We look for a crystal with a density of states near the Fermi level of 0.21 states/eV per atom, within 0.01 states/eV per atom. There are 11 crystals of space group P-3m1 that contain silicon to choose from. Each candidate is calculated on its own, with r2SCAN in VASP.

We already know the mean atomic mass of all candidates. The table gives it.

```
candidate,mean atomic mass (u)
Co2PtSi6,53.5
Co2NiSi6,38.3
Co2PdSi6,43.6
YAl2Si2,39.8
Co2IrSi6,53.2
Si2C,22.7
SrCd2Si2,73.7
LaAlSi2,55.5
Ni2RuSi6,43.0
RuMo2Si6,51.3
SrAl2GaSi,47.9
```

Which candidate comes next? For crystals of space group P-3m1 that contain silicon, earlier results help. A higher mean atomic mass there mostly means a higher density of states near the Fermi level.

Candidate 1 is YAl2Si2. We get a density of states near the Fermi level of 0.31 states/eV per atom.

The result is too high. Next comes a crystal with a lower mean atomic mass. We take Co2NiSi6 (38.3 u) and get 0.21 states/eV per atom.

This is the crystal we were looking for.